This study searches among 14 crystals that contain aluminium for one with a volume per atom of 23.801 Å³, to within 0.600 Å³, calculating candidates one by one with PBEsol in VASP. The mean atomic mass is already known for each candidate and is listed in the following table.

```
candidate            mean atomic mass (u)
Al4As3N (Amm2)                      43.34
La2Y2Sc3AlO12 (P-4)                 40.47
AlIn2As2N (I-4m2)                   70.08
YAl2Ga2InN6 (C2)                    40.10
ZnAl2O4 (Cmcm)                      26.19
Al3Ga4As6P (I-4m2)                  60.02
Al2SbAs (F-43m)                     62.66
Al12W (Im-3)                        39.05
AlInSe3 (P6_3/mmc)                  75.74
AlGaAsP (R3m)                       50.65
YTi2AlN4 (P-42m)                    33.46
Mn2AlB2 (Cmmm)                      31.70
AlIn2Cu3O6 (C2/m)                   45.27
AlGa5PN5 (Cm)                       39.72
```

Previous work on crystals that contain aluminium indicates that a higher mean atomic mass usually accompanies a larger volume per atom. This relation helps decide which candidate to try next. Starting with Al4As3N, we obtain 19.128 Å³. The value is below the target. The next candidate therefore has a higher mean atomic mass: AlGaAsP, at 50.65 u, gives 21.520 Å³. A straight line through the last two results puts the target at a mean atomic mass of about 57.62 u. Of the crystals left, Al3Ga4As6P comes nearest (60.02 u), and it gives 22.418 Å³. Joining the last two results with a straight line points to a mean atomic mass of about 74.45 u. Among those still untried, AlInSe3 (75.74 u) is nearest, and its result is 24.069 Å³. That value is close enough to the target of 23.801 Å³, so this crystal is the one sought.